## Biaxial strain in the (001) plane as a means of adjusting the volume per atom of VPt2Si3 (Pmc2_1)

We sought the biaxial strain in the (001) plane at which the volume per atom of VPt2Si3 (Pmc2_1) reaches 14.657 Å³, within 0.040 Å³, using PBEsol calculations in SIESTA. Runs can be performed at -2.4, -1.2, 0, +1.2 and +2.4 %, and at no other setting.

At 0 %, the first calculation gave 14.194 Å³. So far the result is too low. It is known that stretching a crystal usually gives it more volume. The search therefore moves to +1.2 %. There the value is 14.419 Å³. From the last two runs, a linear estimate puts the target at about +2.5 %. The run at the nearest setting, +2.4 %, yielded 14.649 Å³. This meets the tolerance. In total, the search required three runs.